Search over 12 crystals that contain indium. Target minimum direct gap: 1.44 eV within 0.09 eV. Each candidate is a separate PBEsol calculation in GPAW. The input structures had been relaxed with PBE first.

Already available for all candidates: the mean atomic mass.

| candidate | structure | mean atomic mass (u) |
|---|---|---|
| Al3InO6 | R3 | 29.18 |
| Al2InAs3 | P3m1 | 65.59 |
| Y2ScInN4 | Pmmm | 49.20 |
| In2O3 | Ia-3 | 55.53 |
| Ga2InN3 | P3m1 | 49.38 |
| Ga4InP5 | Imm2 | 54.86 |
| YGaIn2O6 | R3 | 48.43 |
| In2Tl2IBr2Cl | P4mm | 120.07 |
| Al2GaInO6 | P-6m2 | 33.45 |
| Al2GaInO6 | R3 | 33.45 |
| Y3Al3In2N8 | Cm | 43.09 |
| TaInO4 | Cmmm | 59.96 |

Earlier results for crystals that contain indium show a trend. Those with a higher mean atomic mass mostly have a smaller minimum direct gap. This guides the choice of the next candidate. Starting candidate: Ga2InN3, with 0.22 eV. The result is below the target. Al3InO6 has a lower mean atomic mass (29.18 u) and is tried next. It gives 3.52 eV. A straight line through the last two results puts the target at a mean atomic mass of about 41.91 u. Y3Al3In2N8 comes nearest among those left, at 43.09 u. It gives 1.43 eV. This crystal fits. The search is complete after three runs.